**Sc5AlInN7 (Cm): setting the volume per atom by biaxial strain in the (001) plane**

Goal: find the biaxial strain in the (001) plane at which the volume per atom of Sc5AlInN7 (Cm) reaches 10.62 Å³, within 0.02 Å³. Calculations with PBEsol in VASP 6.6.1 are used to answer this. Of all possible settings, only -2.4, -1.6, -0.8 and 0 % can be used in a run.

At −0.8 %, the first calculation returns 10.89 Å³. Result too high at this point. It is known that stretching a crystal usually gives it more volume. Following that, −2.4 % was tried and gave 10.63 Å³. This meets the tolerance. Search finished.